**Finding the biaxial strain in the (001) plane that gives PdPt4 (C2/m) a target in-plane stress**

The target is an in-plane stress of -3.036 GPa for PdPt4 (C2/m), within 0.300 GPa. We calculate with PBEsol in the unnamed code to locate the biaxial strain in the (001) plane that gives it. Runs are available at -1, -0.5, +0.5 and +1 % and at no other setting.

We start at +1 % and obtain 2.708 GPa. With the value too high, the study turns to the side that the physics favours, because more stretching needs more tensile stress. It runs +0.5 % and obtains 1.378 GPa. Drawing a straight line through the last two results places the target near -1.16 %. We take -1 %, the nearest setting we can use, and obtain -2.842 GPa. With this the search reaches -3.036 GPa within the tolerance and stops.